### Tuning the in-plane stress of Ga5As4P (I-4) by varying the biaxial strain in the (001) plane

For Ga5As4P (I-4), which biaxial strain in the (001) plane gives an in-plane stress of 1.7 GPa, to within 0.2 GPa? Calculations with PBE, run in Quantum ESPRESSO 7.5, will tell us. The set of available settings is limited to -1.5, -0.75, +0.75 and +1.5 %.

The first run, at -0.75 %, gives -0.9 GPa.
The value so far is too low. Since more stretching needs more tensile stress, the next setting should be +1.5 %, which gives 1.6 GPa.
As this falls within the tolerance, we stop the search, having made two runs in total.